# Among crystals of three elements, a crystal with the right density

This search aims to find which of 10 crystals of three elements reaches a density of 5.9 g/cm³, to within 0.2 g/cm³. The calculations use PBEsol in GPAW, one crystal after another. The table below lists the mean atomic mass of each candidate, which is already known.

```
candidate	mean atomic mass (u)
InGeB (P6_3/mmc)	66.1
BaAg2Se2 (I4/mmm)	102.2
InNiAg (P3m1)	93.8
TaAl10Cu (R-3)	42.9
TiTaC (R3m)	80.3
CuRh2Se4 (spinel)	83.6
Cs2CuCl4 (I4/mmm)	67.3
CaSb2O6 (P-31m)	42.2
In2Ni3Au (P6/mmm)	100.4
AlGaMo6 (Pm-3)	84.1
```

The choice is guided by a trend seen in earlier results for crystals of three elements: those with a higher mean atomic mass mostly have a higher density as well.

To start with, BaAg2Se2 is calculated and gives 7.1 g/cm³. Being too high, the result points towards a lower mean atomic mass, so InNiAg is tried next. Its mean atomic mass is 93.8 u, and it yields 9.8 g/cm³. The result for InNiAg does not follow the rule of thumb and ends up further from the target. Clearly the mean atomic mass is not everything, and the search proceeds. Since the value is above the target, the search moves to a crystal with a lower mean atomic mass, namely InGeB (66.1 u), which gives 6.0 g/cm³. That is within the tolerance, so this crystal is the one the search was looking for, found after three runs.